A crystal among crystals of three elements with the target minimum direct gap

Here is how I searched 12 crystals of three elements for a minimum direct gap of 3.133 eV, to within 0.100 eV. Each candidate was calculated separately with PBEsol in GPAW 26.7.0. For each candidate, the mean nearest-neighbour distance is known from calculations done before:

```
candidate  structure  mean nearest-neighbour distance (Å)
HfTiO4          Pnc2                                 1.91
Ca3ZnF8         Cmmm                                 2.12
HfSnO4        P2_1/c                                 2.06
Sn2Bi2O7       Fd-3m                                 2.13
CsKH2           R-3m                                 2.91
Cs2PtS2         Immm                                 2.81
LiAlTe2         P3m1                                 2.75
Zr3TiO8         Pmm2                                 2.00
KLaS2           R-3m                                 2.97
Sr2HfO4       I4/mmm                                 2.15
La4Ti3O12        R-3                                 2.02
Sr3SiS          P3m1                                 3.02
```

From what we already know about crystals of three elements, a smaller minimum direct gap usually comes with a larger mean nearest-neighbour distance. That guided the next pick.

For LiAlTe2, my first calculation, I got 1.190 eV. Too low. Next I took HfSnO4, whose mean nearest-neighbour distance is smaller (2.06 Å), and got 2.592 eV. As the last result was too low, the search moved to a smaller mean nearest-neighbour distance and took HfTiO4 (1.91 Å), giving 3.172 eV. That makes this the crystal I was after, matching 3.133 eV closely enough.